Which of 13 crystals of space group C2 has a maximum zone-centre phonon frequency without LO shift of 767.56 cm⁻¹, within 30.00 cm⁻¹? We calculate the maximum zone-centre phonon frequency without LO shift for one candidate at a time, with SevenNet-l3i5+D3(BJ) in SevenNet. We already have the mean nearest-neighbour distance for all candidates from earlier calculations. They are listed below.

| candidate | mean nearest-neighbour distance (Å) |
|---|---|
| Si2GePbO8 | 1.686 |
| Si3CO8 | 1.527 |
| Zr6TiGeO16 | 1.973 |
| SnC3O8 | 1.433 |
| YScTa2O8 | 1.962 |
| In2Cu2Se3S | 2.380 |
| LuYTa2O8 | 1.969 |
| Li2TaNbO6 | 2.003 |
| In3As2P | 2.595 |
| TiC3O8 | 1.422 |
| Al3In2As5 | 2.497 |
| GeC3O8 | 1.414 |
| AuAsP2S7 | 2.084 |

The mean nearest-neighbour distance helps us here. In earlier results for crystals of space group C2, crystals with a larger mean nearest-neighbour distance mostly had a lower maximum zone-centre phonon frequency without LO shift. The first candidate is YScTa2O8. Its maximum zone-centre phonon frequency without LO shift comes out as 801.13 cm⁻¹. Too high. We need a larger mean nearest-neighbour distance, so we take Li2TaNbO6 (2.003 Å). It gives 742.60 cm⁻¹. So this is the crystal we were looking for.